We want the thickness of a film with (10-10) faces at which Hf (hcp) has a density of states near the Fermi level of 1.275 states/eV per atom, to within 0.003 states/eV per atom, and we find it with PBEsol calculations in VASP 6.6.1. Runs are possible at 5.5, 8.2, 11 and 13.7 Å, and at no other settings.

A first calculation at 11 Å yields 1.268 states/eV per atom. That lies below the target. To see which way to go, a second run is made at 13.7 Å, and it gives 1.177 states/eV per atom. The last step made things worse, so the search turns back to 5.5 Å on the other side. There the result is 1.480 states/eV per atom. Since the runs at 5.5 Å and 11 Å bracket the target, we try 8.2 Å, which lies between them, and get 1.276 states/eV per atom. That is close enough, and the search ends.